## A search of crystals with the rock-salt structure for a given Fermi velocity

Among 13 crystals with the rock-salt structure, one with a Fermi velocity of 7.0 ×10⁵ m/s, within 0.2 ×10⁵ m/s, is sought. Calculations use revPBE in Elk 10.4.9, one candidate per run. All structures had been relaxed with PBEsol before these calculations.

Candidates and their mean atomic mass, known beforehand:

```
candidate,mean atomic mass (u)
CoSi,43.5
AgF,63.4
NbN,53.5
GaP,50.3
ZrC,51.6
MoN,55.0
HfN,96.2
ZrN,52.6
ZrB,51.0
InTe,121.2
InP,72.9
TaC,96.5
InAs,94.9
```

Earlier results for crystals with the rock-salt structure show that those with a higher mean atomic mass mostly have a higher Fermi velocity. This guides the choice of the next candidate. Candidate one, CoSi, yields 4.5 ×10⁵ m/s. AgF follows, chosen for its higher mean atomic mass of 63.4 u. Result: 2.1 ×10⁵ m/s. AgF does not follow the rule of thumb. Its result moved away from the target, so mean atomic mass alone does not decide. InTe follows, chosen for its higher mean atomic mass of 121.2 u. Result: 9.9 ×10⁵ m/s. From a straight line through the last two points, the target lies at a mean atomic mass of roughly 99.7 u. TaC, with 96.5 u, comes closest and gives 9.6 ×10⁵ m/s. The value is too high. InP, whose mean atomic mass is lower at 72.9 u, gives 7.1 ×10⁵ m/s. With this result inside the tolerance, this crystal is the answer. The search ends.